This search looked among 15 crystals of three elements for one with a band gap of 7.443 eV, within 0.200 eV. Candidates were calculated one after another using GLLB-SC in GPAW. Relaxed structures were taken from prior PBEsol calculations.

Known values of mean atomic mass for the candidates are listed below.

```
candidate         mean atomic mass (u)
YTlS2 (R-3m)                      89.4
ZrSn3S8 (R-3m)                    58.7
NaScO2 (R-3m)                     25.0
Si5PbC6 (Cm)                      35.0
Al5GaSb6 (P3m1)                   77.9
ZrGeO4 (I4_1/a)                   38.0
Li4TiO4 (Cmcm)                    15.5
Ga3AlAs4 (Pmm2)                   67.0
CdAl2O4 (spinel)                  32.9
RbInTe2 (I4/mcm)                 113.9
Ge3SnO8 (P2)                      38.7
Si2GeN4 (Pm)                      26.4
LiAsF6 (R-3)                      24.5
Sr4As2O (I4/mmm)                  73.8
Cd5SeS4 (Imm2)                    76.9
```

The choice of the next candidate was guided by earlier results for crystals of three elements: in these, a higher mean atomic mass was mostly found together with a smaller band gap.

First, Al5GaSb6 was calculated, giving 1.026 eV.

This was too low, so a crystal with a lower mean atomic mass came next: LiAsF6, with a mean atomic mass of 24.5 u. It gave 8.746 eV.

The straight line through the two latest results met the target at a mean atomic mass of about 33.5 u, and CdAl2O4, at 32.9 u, was the nearest candidate left. It gave 5.054 eV.

A linear estimate from the last two results placed the target near a mean atomic mass of 27.5 u. The closest remaining candidate was Si2GeN4, at 26.4 u, which gave 5.729 eV.

Since the value was too low, NaScO2 was calculated next, as its mean atomic mass of 25.0 u was lower. The result was 7.337 eV.

The value was within the tolerance, so this crystal was taken as the result of the search.